Target density for In2AsP (R3m): a search over the biaxial strain in the (0001) plane

This section describes how I searched for the biaxial strain in the (0001) plane at which the density of In2AsP (R3m) equals 4.69 g/cm³ within 0.02 g/cm³, with calculations at the PW91 level in SIESTA. Only -1.5, 0, +1.5 and +3 % can be used as settings.

I started at 0 %, which gives 4.91 g/cm³.

At this point the result was too high. It is known that stretching a crystal usually lowers its density, so the next run used +3 % and gave 4.70 g/cm³. This falls within the tolerance, which ends the search after two runs.